**Crystals that contain germanium with a target effective hole mass: a computational search**

We search 16 crystals that contain germanium for an effective hole mass of 0.512 mₑ, allowing a tolerance of 0.080 mₑ. Each candidate is treated individually with VASP at the PBEsol level.

Previously calculated values of the band gap are available for all candidates and are reported in the table that follows.

| candidate | band gap (eV) |
|---|---|
| Ga2CdGeN4 (I-4) | 0.91 |
| Li8GeO6 (P6_3cm) | 3.62 |
| MgCdGe2O6 (Pmn2_1) | 1.93 |
| MgGeO2 (R-3m) | 0.91 |
| Cs2Ge2BrCl5 (Cmmm) | 0.50 |
| NbRhGe (half-Heusler) | 0.64 |
| Mg2GeSnP4 (I-4) | 1.48 |
| HfCd2GeO6 (R3) | 2.07 |
| ZrZn2GeO6 (R3) | 3.13 |
| Si2GeSnO8 (P2/m) | 2.42 |
| Zr2Hf4Ni3Pt3Ge6 (Pmm2) | 0.37 |
| ZnCu2GeS4 (Aem2) | 0.39 |
| HfSiGeN4 (P2_1/m) | 2.14 |
| Hf4PdPt3Ge4 (P-43m) | 0.91 |
| HfTi2GeO8 (I-4m2) | 1.76 |
| SiGe2SnO8 (Cmmm) | 1.78 |

For crystals that contain germanium, prior data suggest that the band gap and the effective hole mass rise together: a larger band gap mostly coincides with a larger effective hole mass. This relation is used to guide the search.

Calculation of the effective hole mass of Si2GeSnO8, the first candidate, gives 1.286 mₑ.

The result being too high, the search proceeds to HfTi2GeO8, whose band gap of 1.76 eV is smaller. It returns 1.832 mₑ.

Contrary to the rule of thumb, HfTi2GeO8 moved the result away from the target. Evidently the band gap does not account for everything, and the search goes on. With the result too high, ZnCu2GeS4 is selected for its smaller band gap (0.39 eV). Its calculated value is 0.632 mₑ.

With the result too high, Zr2Hf4Ni3Pt3Ge6 is selected for its smaller band gap (0.37 eV). Its calculated value is 0.493 mₑ.

With this result, the desired crystal has been found after four runs in total.